**Finding a crystal with a set ionisation energy among films that contain sulfur**

We are looking among 16 films that contain sulfur for one with an ionisation energy of 7.1 eV, to within 0.1 eV. Each candidate is calculated separately with PBEsol in Quantum ESPRESSO. From earlier calculations we already know the mean nearest-neighbour distance of every candidate. Here they are:

```
candidate,crystal structure,film,mean nearest-neighbour distance (Å)
Zn3Cd2S5(11-20),R3m,3.9 Å,2.282
Zn2Cd3Se2S3(11-20),R3m,8.1 Å,2.383
CdS(10-10),NiAs type,9.9 Å,2.668
BaCSNCl(010),P2_1/m,9.1 Å,1.951
SnPb4Te3S2(11-20),R-3m,4.4 Å,2.835
Zn4CdSeS4(11-20),R3m,3.9 Å,2.277
Cd5Se4S(100),Immm,7.9 Å,2.618
Zn5TeSe3S(010),Imm2,8.0 Å,2.385
Zn4HgS5(11-20),R3m,7.7 Å,2.291
Zn3Se2S(100),Cmc2_1,11.7 Å,2.343
BeCdSeS(11-20),R3m,3.9 Å,2.156
Pb2SeS(11-20),P3m1,5.0 Å,2.731
Rb2S3(100),Cmc2_1,11.0 Å,2.545
Si3SO5(110),–,"11 Å, S at the surface",1.656
MgS(001),rock salt,15.5 Å,2.560
Ba3Sr2S5(110),–,"11 Å, Sr at the surface",3.004
```

For films that contain sulfur, earlier results show an ionisation energy that is mostly lower where the mean nearest-neighbour distance is larger. We let this guide which candidate to try.

We begin with SnPb4Te3S2(11-20) and obtain 4.8 eV. Since we fell short, we look for a smaller mean nearest-neighbour distance. BaCSNCl(010), at 1.951 Å, gives 5.7 eV. That is too low, so next we take a crystal with a smaller mean nearest-neighbour distance: Si3SO5(110), whose mean nearest-neighbour distance is 1.656 Å. It gives 7.1 eV. This is within the tolerance, so the search ends with this crystal after three runs.